Calculations with LDA, carried out in SIESTA, were used to determine the biaxial strain in the (0001) plane at which the volume per atom of MoS2 (P6_3/mmc) equals 16.5 Å³ within 0.1 Å³. The search is restricted to the computed settings, namely -3, -1.5, 0, +1.5 and +3 %.

Starting at 0 %, the value obtained is 16.9 Å³. As stretching a crystal usually gives it more volume, and the value obtained so far was too high, the search continued with -1.5 %. The result was 16.5 Å³. The search therefore ends, having required two runs in total.